Of 13 films that contain silicon, I want the one whose work function is 4.616 eV, within 0.050 eV. Calculations with PBEsol in VASP are done for one candidate at a time. For each candidate, the table below lists the mean nearest-neighbour distance from earlier calculations.

```
candidate        crystal structure                     film  mean nearest-neighbour distance (Å)
TiSi(010)                        –   8 Å, Ti at the surface                               2.6168
CaSi(001)                     Cmcm                    5.8 Å                               2.7232
WMoSi4(010)                   Cmmm                   11.7 Å                               2.5481
Mg2PtSi(10-10)            P6_3/mmc                    7.4 Å                               2.5371
Ni2PdPtSi4(010)                  –  12 Å, Pt at the surface                               2.3190
NiPdSiGe(100)               Pmn2_1                    6.9 Å                               2.3196
NbSi2(0001)                 P6_222                   10.9 Å                               2.5725
Ni2CuSi3(111)                    –  12 Å, Cu at the surface                               2.2551
CoSi2(111)                fluorite                    6.1 Å                               2.2785
Si3GeC2(11-20)                P3m1                    4.9 Å                               1.8986
Ti3AlSi2(100)                    –  10 Å, Al at the surface                               2.4682
Ni6SiSe2(100)                 I4mm                    3.5 Å                               2.2720
SrLaNi4Si4(100)                  –   8 Å, Sr at the surface                               2.4047
```

For films that contain silicon, earlier results suggest that a larger mean nearest-neighbour distance mostly goes with a smaller work function, and the choice of candidates follows this.

The first candidate is Ni2PdPtSi4(010), and its work function comes out as 4.766 eV. Above target. The next choice is SrLaNi4Si4(100), with a larger mean nearest-neighbour distance of 2.4047 Å, giving 3.699 eV. A straight line through the last two results puts the target at a mean nearest-neighbour distance of about 2.3310 Å. Of those left, NiPdSiGe(100) comes nearest (2.3196 Å). It gives 4.642 eV. This is the crystal that was looked for, so the search ends here.